### Identifying a crystal with the required mean nearest-neighbour distance from among crystals of space group Pmm2 that contain iridium

The task is to find which of 10 crystals of space group Pmm2 that contain iridium has a mean nearest-neighbour distance of 2.5357 Å, to within 0.0100 Å. The mean nearest-neighbour distance is calculated for one candidate at a time with PBE in Quantum ESPRESSO.

Each candidate's mean atomic mass is known in advance, as shown here.

```
candidate	mean atomic mass (u)
IrRu3	124
FeNi2Ir	91
TaNbIrRu5	121
NbPtIrMo5	120
NiIrSi2	77
Rh3Ir	125
PtIrSi2	111
Co2NiIr	92
PdIrSi2	89
TiNi3Ir3W	123
```

Among crystals of space group Pmm2 that contain iridium, a higher mean atomic mass has generally gone with a larger mean nearest-neighbour distance in earlier results, and the search is steered accordingly. Starting with NiIrSi2, the mean nearest-neighbour distance comes out at 2.3748 Å. The value falls short of the target. We therefore moved to Co2NiIr, whose mean atomic mass is higher at 92 u, and obtained 2.5416 Å. The result lies within tolerance of the target of 2.5357 Å, so the search closes with this crystal.